Of 12 crystals that contain silver, one is sought whose elastic constant C12 comes to 75.7 GPa, within 5.0 GPa. Each candidate is calculated in turn with PBEsol in VASP. Earlier calculations give the formation energy of each candidate:

```
candidate	structure	formation energy (eV/atom)
Fe3Ag	Cu3Au type	0.3539
Y3Zn2Ag	P4/mmm	-0.3584
Ag2Se	antifluorite	0.0105
InCu2Ag	P-3m1	0.1892
Co2CuAg	P-6m2	0.3494
HfAgSn	half-Heusler	0.1938
Mg3Ag2Te4	P-43m	-0.5278
AgIr3	P4/mmm	0.2051
Co2NiAg	P4/mmm	0.3345
BaAgSF	P4/nmm	-2.0849
Cs3AgO	P6_3/mmc	-0.6139
MgAg2	cubic Laves	-0.1013
```

Earlier results for crystals that contain silver show that those with a higher formation energy mostly have a higher elastic constant C12. This guides the choice among the candidates.

First comes Mg3Ag2Te4. Its elastic constant C12 is 36.3 GPa. Since the value lies below the target, Ag2Se is chosen next for its higher formation energy of 0.0105 eV/atom. It yields 72.7 GPa. This is the crystal that was looked for, and the search stops here.